The question was which of 15 crystals that contain tellurium reaches a bulk modulus of 45.8 GPa within 1.0 GPa, and we answered it by calculating one candidate at a time with PET-OMat-S+D3(BJ) in UPET 0.3.1. Earlier calculations give the formation energy of each candidate, listed below.

| candidate | formation energy (eV/atom) |
|---|---|
| CdHg3Te3Se (Cm) | −0.17 |
| In3Sb3Te8Se (Cm) | −0.22 |
| MgCd6Hg5Te6S6 (P31m) | −0.36 |
| Bi6TeSe5 (P3m1) | −0.30 |
| W3MoTe2Se4S2 (Pm) | −0.55 |
| BiSb3Te6 (C2/m) | −0.15 |
| Cd5TeSeS3 (Imm2) | −0.57 |
| Mo2TeSe3 (Cm) | −0.57 |
| WMoTeS3 (Pm) | −0.76 |
| WMoTe4 (C2/m) | −0.18 |
| Mo4TeSe7 (Cm) | −0.63 |
| Cd4TeSeS2 (I-42m) | −0.55 |
| Sb6Te7Se2 (C2/m) | −0.15 |
| YAgTeS (Pmm2) | −1.12 |
| CdHg4Te5 (I-4m2) | −0.14 |

In earlier results for crystals that contain tellurium, the bulk modulus was mostly lower where the formation energy was higher. The search uses this as a guide.

The search began with Cd4TeSeS2, with a result of 51.5 GPa. Too high, so a higher formation energy was needed next. MgCd6Hg5Te6S6, with a formation energy of −0.36 eV/atom, yields 45.6 GPa. This is within the tolerance, so the crystal sought has been found after two runs.